**Tuning the in-plane stress of Zn2CuSnO4 (C2/m) by varying the biaxial strain in the (001) plane**

Using PBE in VASP 6.6.1, we searched for the biaxial strain in the (001) plane at which the in-plane stress of Zn2CuSnO4 (C2/m) came to 0.90 GPa, within 0.20 GPa. We were able to run the calculations at -1.5, -0.75, +0.75 and +1.5 % and at no other settings.

I started at -1.5 %, which gave -2.02 GPa.

At this point the value was too low. From physics, more stretching needs more tensile stress. Following this, -0.75 % was run next and gave -1.00 GPa.

The last two runs, joined by a straight line, pointed to about +0.65 %. Since the nearest available setting was +0.75 %, the run was made there. It gave 0.96 GPa.

The result was within the tolerance, and the search ended here after three runs.

Every calculation mentioned so far is shown in the table below, listed in the order in which it was run.

```json
[
  {"strain (%)": -1.5, "in-plane stress (GPa)": -2.02},
  {"strain (%)": -0.75, "in-plane stress (GPa)": -1.00},
  {"strain (%)": 0.75, "in-plane stress (GPa)": 0.96}
]
```